Calculations with PET-OMat-S in UPET are used to find the share of Lu replaced by La that gives CsLuS2 (R-3m) a Young's modulus of 59 GPa, with a tolerance of 1 GPa. Runs are available at 0, 33.3, 66.7 and 100 % and at no intermediate or further settings.

Starting at 0 %, the calculated value is 65 GPa. The first run used a setting at one end of the available range, and the result was too high. Only settings on one side are therefore left, and 33.3 % was run next. It gave 58 GPa. The result is within the tolerance, which ends the search. In total, two runs were needed.